The question: which of 12 crystals of space group R-3m has a Fermi velocity of 7.68 ×10⁵ m/s, within 0.20 ×10⁵ m/s? The Fermi velocity is calculated with PBE in CP2K, one candidate at a time. Structure relaxation was done separately, with LDA. The mean atomic mass is available for all candidates:

| candidate | mean atomic mass (u) |
|---|---|
| CoPdO2 | 49.3 |
| HfTaC2 | 95.9 |
| Cr2CO | 33.0 |
| MnW3 | 151.6 |
| CdSnTe2 | 121.6 |
| Nb2CN | 53.0 |
| TaNbC2 | 74.5 |
| Fe2CO | 34.9 |
| YTaC2 | 73.5 |
| ZnCu3 | 64.0 |
| V2CO | 32.5 |
| Mn2CO | 34.5 |

The trend holds within crystals of space group R-3m. Earlier results link a higher mean atomic mass to a higher Fermi velocity in most cases. So the mean atomic mass guides the choice.

The first candidate is Cr2CO. Its Fermi velocity comes out as 1.93 ×10⁵ m/s. The last result is too low. So the next candidate has a higher mean atomic mass: HfTaC2, at 95.9 u. It gives 7.78 ×10⁵ m/s. The target was 7.68 ×10⁵ m/s. This crystal meets it, so the search stops here.